The task is to find the share of Te replaced by Se that gives ZnTe (zinc blende) a lattice parameter a of 5.7286 Å within 0.0200 Å. Each run is a PBE calculation in VASP 6.6.1. Runs are restricted to the following settings: 0, 25, 50, 75 and 100 %.

The first run, at 25 %, gives 6.0720 Å. That is too high, and one run does not show which way to go, so the second run is at 75 %. It gives 5.8512 Å. The change was in the right direction but fell short, so I continued to 100 %, which gives 5.7373 Å. This is close enough to 5.7286 Å, and the search ends after three runs.